### Search among crystals that contain magnesium for a target band gap

To find which of 14 crystals that contain magnesium reaches a band gap of 1.6 eV within 0.2 eV, we ran mBJ calculations in VASP 6.6.1, one candidate at a time. The structures used here had been relaxed beforehand with r2SCAN. The candidates and their already known mean atomic masses were as follows.

| candidate | structure | mean atomic mass (u) |
|---|---|---|
| Y2Mg3Sb4 | P-43m | 82 |
| Mg3CdS4 | C2/m | 39 |
| Mg2SeS | R3m | 40 |
| MgZnCd2Se4 | Amm2 | 79 |
| MgS | R3m | 28 |
| MgZnCd2O4 | Pm | 47 |
| Na4MgZnSi2O8 | P1 | 23 |
| MgZn3O4 | P3m1 | 36 |
| Mg3As2 | P-3m1 | 45 |
| Mg2ScNbO6 | P4/mmm | 28 |
| CaMgO2 | Pmmn | 24 |
| MgZnS2 | Cm | 38 |
| MgS | P6_3mc | 28 |
| MgGe2SnN4 | Cm | 43 |

Earlier results had shown that, for crystals that contain magnesium, the mean atomic mass and band gap mostly move in opposite directions, a higher mean atomic mass going with a smaller band gap. This informed the choice. We started with MgGe2SnN4, which gave 1.9 eV. Since the result was too high, we chose MgZnCd2O4, with a higher mean atomic mass (47 u). Its result was 2.2 eV. This went the wrong way for MgZnCd2O4, contrary to the rule of thumb. Clearly the mean atomic mass did not account for everything, and the search continued. Since the result was too high, we chose MgZnCd2Se4, with a higher mean atomic mass (79 u). Its result was 2.4 eV. MgZnCd2Se4 did not follow the rule of thumb: its result lay further from the target. The mean atomic mass was not all that mattered, so we kept going. Since the result was too high, we chose Y2Mg3Sb4, with a higher mean atomic mass (82 u). Its result was 1.5 eV. So this was the crystal in question, found after four runs.